Using CP2K and PBEsol, the electron affinity of 11 films that contain tellurium is calculated one candidate at a time until a value of 5.392 eV within 0.050 eV is found. For each candidate, the band gap has been obtained in earlier calculations. The values are as follows.

\begin{tabular}{lrrr}
\hline
candidate & crystal structure & film & band gap (eV) \\
\hline
InTlTe2(100) & I4/mcm & 12.6 Å & 0.7 \\
BiSbTeO2(101) & – & 8 Å, Sb at the surface & 0.8 \\
Zn4Te2SeS(11-20) & P3m1 & 10.2 Å & 1.6 \\
Sn2Sb2Te5(010) & Cm & 12.4 Å & 0.4 \\
Y2TeO2(100) & I4/mmm & 7.8 Å & 0.9 \\
MgZnTe2(11-20) & R3m & 6.6 Å & 1.7 \\
Sc2GeTe4(100) & I-4m2 & 5.9 Å & 0.7 \\
Zn5TeSe2S2(010) & Imm2 & 4.0 Å & 1.9 \\
PbTe(001) & rock salt & 13.1 Å & 0.9 \\
Ag6TeO6(10-11) & R-3 & 10.0 Å & 0.2 \\
Pb5TeSe2S2(100) & I4mm & 4.3 Å & 1.5 \\
\hline
\end{tabular}

Earlier results for films that contain tellurium show that those with a larger band gap mostly have a smaller electron affinity. For films that contain tellurium, this is used to guide the choice.

A value of 4.366 eV is calculated for the first candidate, Sc2GeTe4(100).

As the last value lies below the target, Ag6TeO6(10-11), with a smaller band gap of 0.2 eV, follows. It yields 5.380 eV.

This is the crystal that was looked for. The search is concluded after two runs.